One candidate at a time, the band gap of 8 crystals that contain chlorine is calculated with rSCAN in GPAW 26.7.0 until one comes to 4.47 eV within 0.20 eV. Each structure had first been relaxed with r2SCAN.

The table gives the known mean atomic mass for every candidate.

\begin{tabular}{lrr}
\hline
candidate & structure & mean atomic mass (u) \\
\hline
Ag3SCl & R3 & 78.2 \\
CaCl2 & rutile & 37.0 \\
CsPbI2Cl & P4/mmm & 125.9 \\
CsPbCl3 & cubic perovskite & 89.3 \\
K3ScCl6 & Fm-3m & 37.5 \\
CsGeBr2Cl & Cm & 80.2 \\
Cs2LiYCl6 & Fm-3m & 57.4 \\
Rb2PtCl6 & Fm-3m & 64.3 \\
\hline
\end{tabular}

The choice is guided by earlier results for crystals that contain chlorine: where the mean atomic mass is higher, the band gap is mostly smaller. Starting with Rb2PtCl6, the calculated band gap is 2.10 eV. Below target. Next is CaCl2, whose mean atomic mass is lower, at 37.0 u. It returns 5.87 eV. Drawing a straight line through the last two points gives a mean atomic mass of roughly 47.1 u. Nearest among the rest is K3ScCl6 (37.5 u), yielding 4.51 eV. Close enough to 4.47 eV, so this crystal is the one looked for.